# Which of the crystals that contain scandium has the wanted formation energy

The question here is which of 9 crystals that contain scandium has a formation energy of -0.622 eV/atom, within 0.070 eV/atom. The formation energy is calculated with PBE in VASP, one candidate at a time.

We already have the mean nearest-neighbour distance of every candidate from earlier calculations. These values are:

| candidate | structure | mean nearest-neighbour distance (Å) |
|---|---|---|
| ScAu3 | P6_3/mmc | 2.9486 |
| Sc4AlInN6 | Cm | 2.2044 |
| LuScAl2O6 | Pmma | 1.9422 |
| Na3ScBr4F2 | I4/mmm | 2.4596 |
| ScInSn2 | Heusler | 3.2269 |
| ScAl3In2N6 | Cm | 1.9798 |
| Sc4Se3O3 | R32 | 2.3136 |
| ScMn2SbO6 | R3 | 2.0423 |
| Sc2GaInO6 | P-3m1 | 2.0863 |

Earlier results for crystals that contain scandium show that those with a larger mean nearest-neighbour distance mostly have a higher formation energy. This guides the choice of the next candidate.

1. The search begins with ScMn2SbO6, and the result is -1.948 eV/atom.
2. The value lies below the target. The next candidate, Na3ScBr4F2, has a larger mean nearest-neighbour distance of 2.4596 Å and yields -2.139 eV/atom.
3. This did not go as the rule of thumb suggested: Na3ScBr4F2 is further from the target. The mean nearest-neighbour distance is only part of the picture, so we continue. Since the value falls short of the target, ScInSn2 was taken next because of its larger mean nearest-neighbour distance of 3.2269 Å. The result is -0.067 eV/atom.
4. Drawing a straight line through the last two results, we expect the target near a mean nearest-neighbour distance of 3.0214 Å. ScAu3, with 2.9486 Å, is the nearest remaining candidate and gives -0.601 eV/atom.

This is the crystal we were looking for, and the search ends here.